### PbO (Pmn2_1): setting the ionisation energy by number of layers

At which number of layers does the ionisation energy of PbO (Pmn2_1) reach 4.613 eV, within 0.004 eV? Calculations with PBE+D3(BJ) in GPAW answer this. Runs are possible only at 1, 2, 3 and 4 layers.

A first calculation at 1 layer returns 4.759 eV. Too high: that was the outcome of the first run, made at the end of the available range. With the search now confined to one side, 2 layers is tried next and gives 4.655 eV. Right direction, but short of the target. Going on to 3 layers gives 4.614 eV. The target of 4.613 eV is met within the tolerance, and the search is complete after three runs.